Finding the strain along [110] under uniaxial stress that gives BaTiO3 (cubic perovskite) a chosen density

This section looks for the strain along [110] under uniaxial stress at which BaTiO3 (cubic perovskite) has a density of 6.157 g/cm³. A deviation of 0.006 g/cm³ is allowed. The calculations use r2SCAN in the unnamed code. The calculations can only be done at -3.6, -2.4, -1.2 and 0 %.

The first run, at 0 %, gives 6.077 g/cm³. So far the result is too low. Since stretching a crystal usually lowers its density, the next setting should be -1.2 %. The run with -1.2 % gives 6.117 g/cm³.

A linear estimate from the last two runs puts the target near -2.4 %. The closest setting I can use is -2.4 %. The result there is 6.157 g/cm³. This is within the tolerance. The search is complete.